For AlRu (CsCl type), the question is which thickness of a film with (110) faces gives a mean nearest-neighbour distance of 2.5553 Å within 0.0005 Å. Each run is a PET-MAD-S 1.6 calculation in UPET. Calculations are available only at 6.3, 8.4, 10.5 and 12.6 Å.

The search begins at 10.5 Å with a result of 2.5623 Å. The value lies above the target, and a probe at 6.3 Å follows to find the direction. It returns 2.5551 Å. This satisfies the tolerance. No more settings are tried.